The question was which of these 13 crystals of space group Imm2 that contain antimony has a Young's modulus of 64 GPa, give or take 2 GPa. I ran the candidates one by one with PET-MAD-S 1.6 in UPET 0.3.1. The table lists the formation energy of every candidate. These values come from earlier calculations.

```
candidate   formation energy (eV/atom)
Ga2InSb2As                       -0.27
AlIn2SbP2                        -0.34
AlGa4Sb5                         -0.24
Ga3Sb2As                         -0.29
Al5Sb2As3                        -0.45
Al3Sb2As                         -0.36
Ga3SbAsP                         -0.35
In3Sb2As                         -0.27
Al5SbP4                          -0.60
Al5SbAs2P2                       -0.56
B5SbP4                           -0.27
Ga3In2Sb5                        -0.22
Ga5SbAs2P2                       -0.40
```

I chose by formation energy. In earlier results for crystals of space group Imm2 that contain antimony, crystals with a higher formation energy mostly have a lower Young's modulus.

1. The first candidate was Ga3Sb2As. Its Young's modulus came out at 83 GPa.
2. The value was too high, so the next candidate needed a higher formation energy. Ga2InSb2As has -0.27 eV/atom. Its result was 72 GPa.
3. That is too high, so I picked a crystal with a higher formation energy: AlGa4Sb5, at -0.24 eV/atom. It gave 70 GPa.
4. Too high. Next was Ga3In2Sb5, with a higher formation energy of -0.22 eV/atom. The result was 63 GPa.

Ga3In2Sb5 comes out at 63 GPa, which meets the target. That took four runs.